## Tuning the electron mean free path at 300 K of TiRu (CsCl type) by pressure

Which pressure gives TiRu (CsCl type) an electron mean free path at 300 K of 37.7 nm within 0.1 nm? Calculations with r2SCAN in the unnamed code answer this. No settings other than 0, 1.5, 3 and 4.5 GPa can be run.

The search begins at 0 GPa, with a result of 37.0 nm.
At the end of the range, the first run fell short of the target. That leaves the settings on one side only. With 3 GPa, the result is 37.7 nm.
This is within the tolerance, so the search ends after two runs.